# The uniaxial stress of HfTiNb2N4 (P2/m) as the strain along [001] under uniaxial stress is varied

In this exercise we ask at which strain along [001] under uniaxial stress the uniaxial stress of HfTiNb2N4 (P2/m) reaches 2.43 GPa, within 0.20 GPa. We answer the question with PET-OMat-S calculations in UPET. Keep in mind that runs are available only at -1, -0.5, +0.5 and +1 %, so the answer has to be one of these values.

As a starting point we take -1 %, and the result is -2.32 GPa. Our current result is too low, and we know that more stretching needs more tensile stress. This tells us which side of the range to search, and the next run, with +0.5 %, gives 1.17 GPa. A straight line through the last two runs reaches the target at about +1.04 %. The nearest available setting is +1 %, and it gives 2.37 GPa. This meets the target of 2.43 GPa within the tolerance, and the search is complete.

Taken together, the calculations above make up the following list of runs, given in chronological order.

\begin{tabular}{lr}
\hline
strain (\%) & uniaxial stress (GPa) \\
\hline
-1 & -2.32 \\
0.5 & 1.17 \\
1 & 2.37 \\
\hline
\end{tabular}